The task is to find the biaxial strain in the (001) plane at which InTe2 (P-3m1) has a strain normal to the plane of −1.1 %, to within 0.2 %. The calculations use PBE in GPAW 26.7.0. The calculations can be set up for the following settings and no others: -2, -1, +1 and +2 %.

A first run at −2 % returns 2.4 %.

So far the result is too high. We know that a crystal that is stretched in a plane usually gets thinner across it. This points to +1 % as the next setting, which gives −1.1 %.

The deviation from the target of −1.1 % is within the tolerance, so no further runs are needed.